I wanted to find, among 11 indium vacancies, one with a defect formation energy of 4.5 eV give or take 0.2 eV. Each candidate was calculated in turn with PBEsol in VASP 6.6.1. Here is the outward shift of the neighbours for each candidate, taken from earlier calculations:

```
candidate,crystal structure,defect,mean outward shift of neighbours (Å)
AlInSn2O6,R3,"In vacancy, cell of 39 atoms",0.118
In2SeS,Pmn2_1,"In vacancy (next to 1 In and 3 Se), cell of 31 atoms",-0.345
GaInBiSb,R3m,"In vacancy, cell of 27 atoms",-0.531
AlGaIn2O6,R3,"In vacancy (site 2 of 2), cell of 39 atoms",0.153
In6SbAs2P3,P-4m2,"In vacancy (site 2 of 3), cell of 23 atoms",-0.504
VInC2,R3m,"In vacancy, cell of 27 atoms",0.013
In4Sb3As,P-43m,"In vacancy, cell of 31 atoms",-0.463
InCuSn2P4,I-4,"In vacancy, cell of 31 atoms",-0.295
Y3InN4,Cmmm,"In vacancy, cell of 31 atoms",0.164
YSc2In3N6,P3m1,"In vacancy (site 1 of 3), cell of 35 atoms",0.158
GaIn2Te2Se,P3m1,"In vacancy (next to 6 Te), cell of 23 atoms",0.007
```

For indium vacancies, earlier results show that those with a larger outward shift of the neighbours mostly have a higher defect formation energy, so I used that to guide the choice.

1. I started with the In vacancy in GaInBiSb, which gives 0.8 eV.
2. The value is too low, so the In vacancy in GaIn2Te2Se is tried next for its larger outward shift of the neighbours of 0.007 Å. It gives 0.4 eV.
3. That result for the In vacancy in GaIn2Te2Se goes against the trend, so the outward shift of the neighbours alone doesn't decide it. I continued from this point. To bring the value up, the In vacancy in Y3InN4 is chosen for its larger outward shift of the neighbours (0.164 Å). Result: 5.1 eV.
4. Fitting a straight line to the last two results, the target should be at an outward shift of the neighbours of roughly 0.144 Å. The closest remaining candidate is the In vacancy in AlGaIn2O6 (0.153 Å), which gives 7.6 eV.
5. That result for the In vacancy in AlGaIn2O6 goes against the trend, so the outward shift of the neighbours alone doesn't decide it. I continued from this point. With the value too high, the next candidate is the In vacancy in VInC2, with a smaller outward shift of the neighbours (0.013 Å). It yields 4.6 eV.

This crystal is the one I was searching for.